## Identification of a crystal with a specified minimum direct gap among crystals that contain silicon

MS2 calculations in GPAW are used to identify, among 13 crystals that contain silicon, a crystal whose minimum direct gap equals 4.84 eV within 0.20 eV. One candidate is calculated at a time. All calculations were carried out on structures previously relaxed with PBEsol.

The following table gives the mean atomic mass of each candidate, which is known in advance.

| candidate | structure | mean atomic mass (u) |
|---|---|---|
| ZrHfSi2O8 | I-4m2 | 37.82 |
| TiSiO4 | I-4 | 23.32 |
| SiGe2Sn | P-4m2 | 73.01 |
| ZrSi2O6 | C222 | 27.04 |
| SiGeO4 | Cmmm | 27.45 |
| Ga2SiGeO7 | Cm | 32.01 |
| TiSiSn2O8 | P-1 | 36.78 |
| Si3Ge | R3m | 39.22 |
| Sc2HfSiO7 | Cm | 37.13 |
| ZrSiO4 | P4/nbm | 30.55 |
| Si2GeSn | R3m | 61.88 |
| ZrSiC2 | P6_3mc | 35.83 |
| Si5Ge | C2/m | 35.51 |

Candidates are selected on the basis that, for crystals that contain silicon, earlier results mostly link a higher mean atomic mass with a smaller minimum direct gap.

1. Ga2SiGeO7 is calculated first and gives 3.06 eV.
2. The result lies below the target, and the next candidate is therefore TiSiO4, whose mean atomic mass is lower at 23.32 u. A value of 4.78 eV is obtained.

The target of 4.84 eV is thus met by this crystal, and no further candidates were examined.